At which pressure does the lattice parameter a of NiPdGe2 (P2_1/m) come to 5.5902 Å, within 0.0070 Å? We answer this with BEEF-vdW runs in VASP 6.6.1. The setup allows runs at 0, 3, 6 and 12 GPa and at no other settings.

First run at 3 GPa: 5.6319 Å.

We know that pressure usually shortens the lattice parameters. With the value too high, the next setting is 12 GPa, and it returns 5.5275 Å.

We fit a straight line to the last two runs, which hits the target near 6.6 GPa. The run at 6 GPa, closest to that, gives 5.5915 Å.

This is within the tolerance, so the search stops here.